Searching crystals of space group C2 for a target density

Which of 9 crystals of space group C2 has a density of 4.284 g/cm³, within 0.300 g/cm³? The density is calculated for one candidate at a time with PBE in VASP 6.6.1.

For every candidate, the mean atomic mass is known in advance:

```
candidate	mean atomic mass (u)
ScGaN2	35.7
Mg10AlBi	39.9
MgSi2SnO7	28.3
Ta4Nb2CN2	105.5
Ti4Si7Ge	38.4
TiSi2O6	22.2
Au2SbAsO8	59.9
Ta3Si5Ge	84.0
TaNbP2	84.0
```

The choice of candidate follows a pattern seen earlier for crystals of space group C2. Where the mean atomic mass is higher, the density is mostly higher as well.

1. We begin with Ta4Nb2CN2. Its density comes out as 12.825 g/cm³.
2. Too high. The next candidate should have a lower mean atomic mass, so we take ScGaN2 (35.7 u). Its result is 5.518 g/cm³.
3. The last two results, joined by a straight line, reach the target at a mean atomic mass of about 23.9 u. Next comes TiSi2O6, the closest left at 22.2 u, which gives 2.400 g/cm³.
4. A straight line through the last two results puts the target at a mean atomic mass of about 30.4 u. Of the remaining candidates, MgSi2SnO7 comes nearest, with 28.3 u, and it gives 4.043 g/cm³.

The search stops here, since this crystal meets the requirement. It took four runs.